### The strain along [001] under uniaxial stress that gives HfTa3 (Cmmm) a chosen transverse strain

Calculations with CHGNet 0.3.0, run in the chgnet package, were used to find the strain along [001] under uniaxial stress that brings the transverse strain of HfTa3 (Cmmm) to -0.60 %, allowing a deviation of 0.10 %. Calculations for this entry are available only at -3, -1.5, +1.5 and +3 %.

The search begins at -3 %, where the result is 1.33 %. So far the result is too high. It is known that a crystal that is stretched in one direction usually shrinks across it, so -1.5 % is the natural next step, and it gives 0.66 %. Taking a straight line through the previous two runs, the target falls at about +1.3 %, and the closest setting that can be used, +1.5 %, produces -0.67 %. The result lies within the allowed deviation from the target, so the search ends after three runs.

The table that follows lists each of these runs in turn, in the order they were made.

\begin{tabular}{lr}
\hline
strain (\%) & transverse strain (\%) \\
\hline
-3 & 1.33 \\
-1.5 & 0.66 \\
1.5 & -0.67 \\
\hline
\end{tabular}